This section determines, by HSE06@PBE calculations in GPAW, the biaxial strain in the (110) plane that brings the band gap of GaInN2 (P-4m2) to 1.340 eV with a tolerance of 0.002 eV. Note on method: the structures were relaxed with PBEsol ahead of, and independently of, the calculations reported here. It should be borne in mind that the workflow permits runs at -2, -1, 0, +1 and +2 % alone.

The first run, at 0 %, gives 1.335 eV. Since the result falls short of the target and one run alone cannot indicate the direction, a second run at +2 % is made. This gives 1.144 eV. That moved away from the target, so the search turns round to −2 %, giving 1.350 eV. The runs at −2 % and 0 % now bracket the target. A run at the intermediate setting −1 % gives 1.341 eV. With this the target of 1.340 eV is met to within tolerance, and no further runs are needed.